The question here is at which uniaxial strain along z the energy above the undeformed crystal of Hf (hcp) reaches 8.2 meV/atom, within 0.6 meV/atom. We answer it with r2SCAN calculations in the unnamed plane-wave code. The set of settings that can be run is fixed to +0.5, +1, +1.5, +2, +2.5 and +3 %.

Our first setting is +2 %, which gives 5.5 meV/atom. So far the value is too low, and the energy rises as the crystal is deformed further. That points to +2.5 % as the next setting, and it gives 8.6 meV/atom. The result falls within the tolerance, which completes the search.